### Search among crystals of 5 elements for a wanted effective electron mass

Among 12 crystals of 5 elements, we looked for a crystal with an effective electron mass of 1.811 mₑ, within 0.010 mₑ. Each candidate was calculated separately with PBEsol in VASP.

Earlier calculations had given the minimum direct gap for every candidate. The values were as follows.

| candidate | structure | minimum direct gap (eV) |
|---|---|---|
| Ca2MgHgI2N2 | Cmm2 | 0.81 |
| KSrGeO3F | P-6m2 | 2.73 |
| Mg4Hf2SiGeN8 | P1 | 2.90 |
| BaGaBH2O3 | P6_3/m | 3.84 |
| ScAlGaInN4 | Imma | 2.07 |
| Hf4SiGeSn2O16 | P-4m2 | 3.26 |
| Cs3NaIBrCl2 | P4/mmm | 3.57 |
| CsRbAgBiCl6 | F-43m | 2.67 |
| BaSrZrTiO6 | Pmmm | 2.39 |
| RbKNaInCl6 | F-43m | 3.14 |
| ScTaSiGeO8 | I-4m2 | 4.14 |
| SiGeSnCO8 | Imm2 | 2.03 |

Earlier results for crystals of 5 elements showed that those with a larger minimum direct gap mostly had a larger effective electron mass, and this guided the choice of candidates. The calculation for the first candidate, BaSrZrTiO6, gave 0.576 mₑ. Since the value was too low, the next candidate had a larger minimum direct gap. This was BaGaBH2O3, with a minimum direct gap of 3.84 eV, and it gave 0.641 mₑ. That was too low, so a crystal with a larger minimum direct gap came next: ScTaSiGeO8, whose minimum direct gap was 4.14 eV. It gave 1.815 mₑ. This was the crystal in question, found after three runs.